Candidates: 9 crystals with the wurtzite structure that contain nitrogen. Wanted: a lattice parameter c of 5.6749 Å, allowing 0.0500 Å. Each is calculated in turn with PET-OMAD-S in UPET 0.3.1. The table gives the mean atomic mass of every candidate, already known before the search.

| candidate | mean atomic mass (u) |
|---|---|
| BN | 12.41 |
| GaN | 41.87 |
| InN | 64.41 |
| HfN | 96.25 |
| AlN | 20.49 |
| MoN | 54.98 |
| NbN | 53.46 |
| TaN | 97.48 |
| WN | 98.92 |

In earlier results for crystals with the wurtzite structure that contain nitrogen, a larger lattice parameter c was mostly found together with a higher mean atomic mass. This steers the choice.

Run 1: BN, with a lattice parameter c of 4.2008 Å. Since the last result is too low, tried HfN (a higher mean atomic mass, 96.25 u) and got 5.6899 Å. This is the crystal sought (target 5.6749 Å). Search stopped after two runs.